We searched 8 crystals of space group Cmm2 for one with a Debye temperature of 224.71 K, within 10.00 K. Each candidate was calculated in turn with MACE-MPA-0 in MACE.

For each candidate, the mean nearest-neighbour distance is known from earlier calculations, as shown in the following table.

| candidate | mean nearest-neighbour distance (Å) |
|---|---|
| TaNbMo2 | 2.72 |
| Hf2GeSnO8 | 1.99 |
| Ti2GeSnO8 | 1.95 |
| Al2In2Sb3As | 2.64 |
| Zr2Ta5NbSi4 | 2.65 |
| Ga2In2SbP3 | 2.50 |
| Zr2GeSnO8 | 2.01 |
| Zr2HfSiO8 | 1.94 |

For crystals of space group Cmm2, earlier results show that the Debye temperature is mostly lower where the mean nearest-neighbour distance is larger. The search made use of this. The first calculation, for Ga2In2SbP3, gives 278.44 K. The value is too high. The next candidate, Al2In2Sb3As, has a larger mean nearest-neighbour distance of 2.64 Å and gives 222.58 K. This is the crystal that was sought.